**Dependence of the volume per atom of ScN (rock salt) on share of N replaced by C**

For ScN (rock salt), the share of N replaced by C yielding a volume per atom of 12.1 Å³ to within 0.1 Å³ is sought. PBEsol calculations with VASP are used for this purpose. The accessible settings were limited to 0, 25, 50, 75 and 100 %, and no intermediate values were considered.

A value of 11.5 Å³ results from the initial calculation at 25 %. Since the value is too low and its dependence on the setting is not yet known, a run at 0 % is added, giving 11.2 Å³. A linear estimate from the last two runs places the target near 75 %, so the closest available setting, 75 %, is used next and yields 12.1 Å³. This result is within the tolerance, so the search was concluded.